**Finding the biaxial strain in the (0001) plane that gives GaAlSb2 (R3m) a target density**

The task is to find the biaxial strain in the (0001) plane at which GaAlSb2 (R3m) has a density of 4.653 g/cm³, to within 0.005 g/cm³. The calculations use PBE in VASP 6.6.1. Only 0, +0.5, +1 and +1.5 % can be chosen as settings for a run.

At 0 %, the starting point, the result is 4.686 g/cm³. At this point the value is too high. Recall that stretching a crystal usually lowers its density. Following this, we move to +1 %, which gives 4.617 g/cm³.

The linear estimate from the two latest results is about +0.48 %. The closest setting to that is +0.5 %, which gives 4.652 g/cm³. This matches the target of 4.653 g/cm³ within the tolerance, so the search stops after three runs.